# Mean nearest-neighbour distance of LaYO3 (P3m1) as a function of biaxial strain in the (10-10) plane

I wanted to know at which biaxial strain in the (10-10) plane the mean nearest-neighbour distance of LaYO3 (P3m1) reaches 2.309 Å, within 0.002 Å. I answered this with calculations using r2SCAN in VASP. The answer has to come from runs at 0, +1.5, +3 and +4.5 %, as I cannot run at any other setting.

At +4.5 %, the first run gives 2.299 Å.

My first run used a setting at one end of the range, and its value came out too low. That leaves only the settings on one side, so I ran +3 % next. It gives 2.309 Å. With this result the search is finished, after two runs in total.